The aim is a lattice parameter c of 14.514 Å for In2O3 (R-3c), within 0.001 Å, and the share of In replaced by Au needed for it is determined by calculation (r2SCAN+D4, the unnamed code). The runs are limited to 0, 3.57, 6.25 and 25 %, and no other settings can be calculated.

A first run was made at 6.25 %, giving 14.518 Å. A second run at 0 % was needed, because the value was too high and one run alone gives no direction. It yielded 14.514 Å. As the target is reached within the tolerance, the search is stopped. Two runs were made in all.